Calculations with optB88-vdW in Quantum ESPRESSO 7.5 are used to find at which thickness of a hydrogen-capped film with (111) faces the electron affinity of C (diamond) comes to 1.27 eV, within 0.01 eV. Before these calculations, the structures were relaxed with another method, r2SCAN. Runs could be performed at 4.1, 6.2, 8.2 and 10.3 Å and at no other settings.

To begin with, a run at 6.2 Å gives 1.34 eV.

With the result too high and no direction yet known, a second run is made at 8.2 Å, giving 1.27 eV. The result falls within the tolerance, which concluded the search.